The question here concerns MgPb2TeSe2 (P-3m1): what strain along [0001] under uniaxial stress brings its volume per atom to 27.383 Å³, give or take 0.010 Å³? Calculations with PBEsol, carried out in VASP, provide the answer. In answering it, we can draw only on calculations at 0, +0.8, +1.6 and +2.4 %, the settings at which runs are possible.

A first calculation at 0 % returns 27.281 Å³. The result up to this point is too low. It is known that stretching a crystal usually gives it more volume, so the setting has to be shifted accordingly, and with +1.6 % the calculation gives 27.412 Å³. Because the target falls between the values found at 0 % and +1.6 %, we next try +0.8 %, which gives 27.346 Å³. Although the target of 27.383 Å³ lies between the results for +0.8 % and +1.6 %, which are neighbours among the available settings, neither result is within the tolerance, so no setting meets the requirement. The nearest is +1.6 %, giving 27.412 Å³. Interpolating linearly between the two suggests that the target would be reached at roughly +1.25 %.